Finding a crystal with the required volume per atom among crystals of space group P-3m1

Task: among 12 crystals of space group P-3m1, identify one whose volume per atom is 27.69 Å³ to within 0.90 Å³. The volume per atom is obtained with SevenNet-0 calculations in SevenNet, one crystal at a time. The table gives the known mean atomic mass of each candidate.

```
candidate  mean atomic mass (u)
Ca2PbBr6                     85
Na2GaCoO4                    30
Fe8Ni3Cu                     57
ZnCu2SiO4                    36
Ti2VCN2                      31
Cs5RbCl6                     80
CaCd2As2                     83
Rb2PtC2                      78
Ce2ZrO6                      52
ZrTiO4                       34
In3Ni2                       92
Fe3Co2Ni                     57
```

For crystals of space group P-3m1, earlier results show the volume per atom is mostly larger where the mean atomic mass is higher. That points the way. First, Ca2PbBr6: 31.89 Å³. The result is too high, so a crystal with a lower mean atomic mass comes next: Rb2PtC2, with a mean atomic mass of 78 u. It gives 26.84 Å³. This is the crystal we were looking for, so the search ends here.